Dependence of the mean nearest-neighbour distance of Ta2WC3 (C2/m) on biaxial strain in the (001) plane

A target mean nearest-neighbour distance of 2.1786 Å, with a tolerance of 0.0010 Å, is set for Ta2WC3 (C2/m). The required biaxial strain in the (001) plane is located by calculations with PET-OMAD-S in UPET. Only the settings -1, -0.5, 0, +0.5 and +1 % are available for runs.

The search is started at +0.5 %, where 2.1977 Å is obtained.

Because stretching a crystal usually moves its atoms apart, and the value so far is too high, the search was moved to −0.5 %. A value of 2.1867 Å was found.

The last two runs, joined by a straight line, point to about −1.24 %. The nearest setting that can be used is −1 %, where 2.1790 Å is found.

The target of 2.1786 Å is thereby met within the tolerance. No further runs are needed.